This search asks at which biaxial strain in the (0001) plane TaSi4C5 (P3m1) reaches a mean nearest-neighbour distance of 1.920 Å, within 0.001 Å. VASP 6.6.1 with r2SCAN supplies the values. The available runs use -1.5, -0.75, 0, +0.75 and +1.5 %, and nothing lies in between.

A first run at 0 % returns 1.912 Å.

At this point the value is too low. The next run uses +1.5 %, because stretching a crystal usually moves its atoms apart, and it gives 1.923 Å.

Drawing a straight line through the last two results, we expect the target at about +1.09 %. The closest setting we can use is +0.75 %, which yields 1.920 Å.

The result falls within the tolerance, which completes the search.